Calculations with HSE06 in VASP are used to find, among 8 films that contain magnesium, a crystal whose ionisation energy equals 5.6 eV to within 0.1 eV. Only one candidate is calculated at a time. Values of band gap from earlier calculations are given below for all candidates.

| candidate | crystal structure | film | band gap (eV) |
|---|---|---|---|
| Mg2V2O7(110) | C2/m | 15.1 Å | 4.408 |
| MgSn2Pb2Se5(100) | Imm2 | 8.3 Å | 1.512 |
| Sr2MgSb2(100) | Cmc2_1 | 7.1 Å | 0.743 |
| MgAg2GeTe4(100) | I-42m | 15.8 Å | 0.795 |
| Mg2C(111) | antifluorite | 15.7 Å | 1.464 |
| MgHgS2(010) | Cm | 10.3 Å | 2.663 |
| Mg2CdHgTe4(11-20) | P3m1 | 9.2 Å | 2.357 |
| MgHgTe2(110) | I-42d | 11.4 Å | 2.087 |

For films that contain magnesium, a larger band gap has been found in earlier results to go mostly with a higher ionisation energy, and the selection was guided accordingly. The search is started with MgHgS2(010), which gives 6.6 eV. A crystal with a smaller band gap is required because the result lies above the target. MgHgTe2(110), with a band gap of 2.087 eV, is calculated next and gives 5.8 eV. Since the value is too high, the search moves to a smaller band gap. For MgSn2Pb2Se5(100), with 1.512 eV, 4.7 eV is obtained. No further candidate was identified. On the basis of the calculated values and the rule applied throughout the search, a band gap between 1.512 eV and 2.087 eV would be required, and no untried crystal lies in this range. The closest value obtained was 5.8 eV, for MgHgTe2(110).